**Search over biaxial strain in the (001) plane for a chosen density of AlRu (CsCl type)**

The target was a density of 8.149 g/cm³ for AlRu (CsCl type), within 0.010 g/cm³, reached by varying the biaxial strain in the (001) plane. The calculations used PBEsol in the unnamed plane-wave code. Runs were possible only at -3, -2, -1 and 0 %.

At 0 %, the first run gave 8.068 g/cm³. It is known that stretching a crystal usually lowers its density. Because the current value was too low, −2 % was chosen next. It gave 8.236 g/cm³. A straight line through the two latest runs gave about −1.0 % for the target, so the next run was at −1 %, the closest available. It gave 8.153 g/cm³. The result fell inside the tolerance, so no further runs were made. The search took three runs.

Below is the full sequence of runs, given in the order they were performed.

| strain (%) | density (g/cm³) |
|---|---|
| 0 | 8.068 |
| −2 | 8.236 |
| −1 | 8.153 |